For MnFeNi2 (Pmmm), we look for the strain along [001] under uniaxial stress that brings the volume per atom to 11.55 Å³, allowing a tolerance of 0.02 Å³. Each run is a calculation with PET-OMat-S in UPET 0.3.1. The calculations are limited to a fixed set of settings, namely -3.6, -2.4, -1.2 and 0 %, and no values in between are available.

A first run at −3.6 % yields 11.41 Å³.

The value so far is too low. Since stretching a crystal usually gives it more volume, the next setting should lie on the side this indicates, and so we take −2.4 %, which gives 11.54 Å³. This is within the tolerance, and the search is complete after two runs.